Here's a search through 12 crystals of space group Pnma for a volume per atom of 10.935 Å³ (tolerance 0.600 Å³). Each volume per atom is a MACE-MPA-0 calculation in MACE 0.3.16, done one candidate at a time.

The table lists the mean atomic mass of each candidate, which was known beforehand:

| candidate | mean atomic mass (u) |
|---|---|
| HfNbSi | 100 |
| MnCoSi | 47 |
| Cs2Te | 131 |
| LaLuSe3 | 110 |
| CoWSi | 90 |
| Mg2SnS4 | 42 |
| W3C | 141 |
| CaMnO3 | 29 |
| NiSn | 89 |
| ZrAu4 | 176 |
| SrZrO3 | 45 |
| CrP | 41 |

Looking at earlier results for crystals of space group Pnma, those with a higher mean atomic mass tend to have a larger volume per atom. I used that to pick candidates. Starting with Mg2SnS4, the calculated volume per atom is 22.202 Å³. Since the result is above the target, I picked a crystal with a lower mean atomic mass, CaMnO3 with 29 u, and got 10.934 Å³. CaMnO3 meets the target with 10.934 Å³, against 10.935 Å³, after two runs.